### Young's modulus of CdSiAs2 (I-42d) as a function of share of As replaced by Sb

Which share of As replaced by Sb brings the Young's modulus of CdSiAs2 (I-42d) to 63 GPa? We accept results within 1 GPa. Each run is done with VASP at the PBEsol level. Only the settings 0, 25, 50, 75 and 100 % are available for runs.

The search begins at 25 %, with a result of 76 GPa.

We are above the target. With one point the direction is unclear, so the next run is at 75 %. It yields 66 GPa.

A straight line through the last two points hits the target near 90 %. Running at 100 %, the closest setting, gives 63 GPa.

This matches 63 GPa within the tolerance. No further runs are needed.